Identification of a crystal with the required band gap among crystals of two elements

Among 9 crystals of two elements, one with a band gap of 2.780 eV within 0.200 eV is searched for. Each candidate is calculated in turn with HSE03 using the unnamed plane-wave code. The calculations were based on structures previously relaxed with r2SCAN. For each candidate, the known mean atomic mass is given in the following table.

```
candidate  structure  mean atomic mass (u)
TiO2          P6_422                 26.62
SnO2          P6_422                 50.24
ZrO            P-62m                 53.61
VO2         P4_2/mnm                 27.65
BaIn2           Imma                122.32
Nb2W          I4/mmm                123.22
SiO2          P6_422                 20.03
MgSe        wurtzite                 51.64
CaSe        P6_3/mmc                 59.52
```

Among crystals of two elements, a higher mean atomic mass has mostly been found together with a smaller band gap in earlier calculations, and the search is guided accordingly.

A band gap of 3.449 eV is obtained for MgSe, the first candidate. Too high. A higher mean atomic mass is chosen next, that of CaSe (59.52 u), which yields 3.237 eV. This is too high, so a crystal with a higher mean atomic mass is taken next: BaIn2, with 122.32 u. It gives 0.000 eV. The search was ended without a match. From the results obtained and the rule applied in the search, the wanted crystal is expected to have a mean atomic mass between 59.52 u and 122.32 u, but none of the untried candidates falls in this range. The closest value was found for CaSe, at 3.237 eV.